For ZnAlSbTe (R3m), the share of Zn replaced by Mg was varied to bring the lattice parameter c to 7.7232 Å, within 0.0100 Å. Each run was an HSE06 calculation in VASP. Calculations could be done only for the settings 0, 33.3, 66.7 and 100 %, and no values between or beyond these were available.

I started at 33.3 %, which gave 7.6244 Å. The value was below the target. Since one run could not show the direction, a second run was made at 100 %, which gave 7.8300 Å.

From a straight line through the two most recent runs, the target lay at about 65 %. The next run was made at 66.7 %, the nearest available setting, and gave 7.7204 Å. This met the target: at 66.7 %, the value was 7.7204 Å, after three runs in total.